The search covers 11 crystals that contain aluminium. Goal: a transverse speed of sound of 2.985 km/s, within 0.080 km/s. Each candidate is run separately with SevenNet-l3i5 in SevenNet.

Candidates and their volume per atom, from earlier calculations:

```
candidate           structure  volume per atom (Å³)
YAlO3        cubic perovskite                10.287
TiAlCo2                P4/mmm                12.462
MgAl4CdO8               F-43m                10.357
Mg3Al2O6                  R3m                10.771
Al2CuAuO4               P-6m2                10.880
Al2PbB2O7                 R32                14.515
Al2CdGeO6                  R3                10.017
ScAl3Ga4O12                R3                 9.781
V12AlSn3                 Fm-3                14.983
ScAl2GaO6                  Cm                10.279
AlGa2In2Sb5                P1                32.397
```

In earlier results on crystals that contain aluminium, volumes per atom and transverse speeds of sound mostly move in opposite directions: a larger volume per atom, a lower transverse speed of sound. That guides the choice.

YAlO3 comes first, with a transverse speed of sound of 4.819 km/s. Above target, so V12AlSn3 is chosen for its larger volume per atom of 14.983 Å³. It yields 2.308 km/s. Joining the last two results by a straight line points to a volume per atom of roughly 13.717 Å³. Al2PbB2O7 lies nearest with 14.515 Å³ and yields 2.791 km/s. Below target, so TiAlCo2 is chosen for its smaller volume per atom of 12.462 Å³. It yields 2.997 km/s. Done in four runs: this crystal is the one that was looked for.